We want a crystal with a formation energy of -0.167 eV/atom, give or take 0.030 eV/atom, from a set of 12 crystals of space group P6_3/mmc that contain tungsten. Each candidate gets its own PBEsol calculation in Quantum ESPRESSO 7.5.

The mean atomic mass of each candidate is known in advance and listed here.

| candidate | mean atomic mass (u) |
|---|---|
| InWN2 | 82 |
| FeWN2 | 67 |
| MgWN2 | 59 |
| WP | 107 |
| WMo2N | 97 |
| AlWN2 | 60 |
| Mn2W | 98 |
| ZrW3C2 | 111 |
| GaWN2 | 70 |
| Co2W | 101 |
| AlW2N | 102 |
| TaW2C2 | 115 |

The choice is guided by earlier results for crystals of space group P6_3/mmc that contain tungsten. There, crystals with a higher mean atomic mass mostly had a higher formation energy. For AlWN2, the first candidate, the calculation gives -0.687 eV/atom. The value falls short, so we pick InWN2, with a higher mean atomic mass of 82 u. Its result is -0.139 eV/atom. That fits the target of -0.167 eV/atom. The crystal is found after two runs.